The question: at which pressure does the volume per atom of MgH2O2 (P-3m1) reach 7.60 Å³, within 0.03 Å³? Calculations with PBE+D3(BJ) in Quantum ESPRESSO answer it. Only the settings 0, 1.5, 3 and 6 GPa are open to us.

The search starts at 0 GPa, which gives 7.97 Å³.
At this point the value is too high. A known fact helps here: pressure lowers the volume per atom. It points the search toward 3 GPa. The value for 3 GPa is 7.59 Å³.
This meets the target within the tolerance. The search took two runs.